The task: find the pressure at which the density of NbN (rock salt) comes to 8.535 g/cm³, within 0.006 g/cm³. The runs use PBEsol in Quantum ESPRESSO 7.5. For this search, the available settings are 0, 1.5, 3 and 4.5 GPa. Values in between cannot be calculated.

At 1.5 GPa, the first run gives 8.498 g/cm³.

We know that pressure raises the density. The current value is too low. This points to 4.5 GPa as the next setting. The result is 8.572 g/cm³.

Next comes a linear estimate. The last two runs point to about 3.0 GPa. At 3 GPa, the closest setting, the result is 8.535 g/cm³.

At 3 GPa, the result of 8.535 g/cm³ meets the target. In total, three runs were made.